Target: a band gap of 2.452 eV, within 0.100 eV, among 13 crystals that contain nitrogen. Candidates were calculated one by one with B3LYP in the unnamed plane-wave code. Before the calculations, the structures were relaxed using PBE.

The candidates with their known mean atomic mass:

```
candidate   structure  mean atomic mass (u)
AlIn5N6          Pmm2                    57
YIn2N3           Cmcm                    60
In5BN6           Pmm2                    56
Sc2InN3        I4/mmm                    41
SrCaNCl           R3m                    44
SiGe3Sn4N8         P1                    52
AlN         NiAs type                    20
Y2Sc3InN6          Pm                    43
AlN           WC type                    20
ScIn5N6          Pmm2                    59
InN          wurtzite                    64
Sc4AlInN6        Cmmm                    34
Y2ScIn3N6          Pm                    54
```

Going by earlier results for crystals that contain nitrogen, candidates with a higher mean atomic mass should mostly have a smaller band gap, so the choice is made on that basis. Starting with InN, we obtain 0.923 eV. Too low. A lower mean atomic mass should help, so SiGe3Sn4N8 (52 u) comes next, giving 2.494 eV. This crystal matches the target of 2.452 eV, and the search stops.